This protocol describes a search for the biaxial strain in the (10-10) plane at which the mean nearest-neighbour distance of Li2TaNbO6 (R-3) equals 2.006 Å within 0.001 Å. All runs use PBE in VASP. The runs can only be carried out at the following settings: -2, -1, 0, +1 and +2 %.

We begin with 0 %, which yields 1.998 Å.

Known from physics: stretching a crystal usually moves its atoms apart. With the current value too low, the search moves to +2 % and obtains 2.006 Å.

That is close enough to the target, and no further run is needed.